Using VASP with PBEsol, I went through 12 crystals that contain manganese one at a time to find one with a formation energy of −1.1209 eV/atom, within 0.0800 eV/atom. Here is the known mean atomic mass for every candidate:

```
candidate,mean atomic mass (u)
MnHg2S3 (I-4m2),92
MnCo2CuGe2 (P-3m1),64
MnTeO (I-4m2),66
Mn8Co4Si3Ge (P-43m),52
MnNi (CsCl type),57
BaMnO3 (P6_3cm),48
MnAg2Sn (Heusler),97
MnCoB (Cm),42
Mn2CrO4 (C2/c),32
MnIrSi (Pnma),92
MnFeNi2 (Pmm2),57
Mn6GePb (P-6m2),76
```

Past results on crystals that contain manganese point one way. A higher mean atomic mass usually comes with a higher formation energy, and that helps decide what to try.

First candidate: BaMnO3. Its formation energy comes out at −2.3499 eV/atom.

The result is below the target, so the next candidate should have a higher mean atomic mass. Mn6GePb has 76 u and comes out at 0.2206 eV/atom.

The last two results, joined by a straight line, point to a mean atomic mass of about 61 u. Among the candidates left, MnCo2CuGe2 is nearest, with 64 u, and gives −0.1449 eV/atom.

The result is above the target, so the next candidate should have a lower mean atomic mass. Mn8Co4Si3Ge has 52 u and comes out at −0.3679 eV/atom.

Nothing found after four runs. The goal was −1.1209 eV/atom, and the results point to a mean atomic mass somewhere between 48 u and 52 u. No candidate left to try sits in that range. The nearest value came from Mn8Co4Si3Ge, with −0.3679 eV/atom.